The band gap of 10 crystals of 5 elements is calculated one candidate after another with LDA in CP2K 2026.2, until one is within 0.10 eV of 1.66 eV. All structures used here had previously been relaxed with PBE.

Known values of mean atomic mass for each candidate are given in the table.

```
candidate,structure,mean atomic mass (u)
Mg4Ti2SiGeO12,R3,24
LaMnTlMoO6,F-43m,59
NaZnP2HO7,P-1,22
AlGa3In3BN8,Cm,44
ZrTiV2Co4Si4,Pm,49
AlGaInBSb4,Cm,89
ScAlGaInO6,R3,35
Tl2SnPbICl5,Pmmm,104
Al3In3Sb2AsP3,P31m,70
YSc2AlIn2N6,Cm,43
```

The choice was guided by earlier results for crystals of 5 elements, in which a higher mean atomic mass mostly comes with a smaller band gap.

Starting with ScAlGaInO6, the calculated band gap is 2.75 eV.

The value exceeds the target. Next is LaMnTlMoO6, whose mean atomic mass is higher, at 59 u. The result is 0.00 eV.

A straight line through the last two results puts the target at a mean atomic mass of about 45 u. Of the crystals left, AlGa3In3BN8 comes nearest, at 44 u, and gives 0.70 eV.

The value is below the target, and YSc2AlIn2N6, with a lower mean atomic mass of 43 u, is tried next. It gives 1.63 eV.

The search ends here, as this crystal fits the target. In total, four runs were made.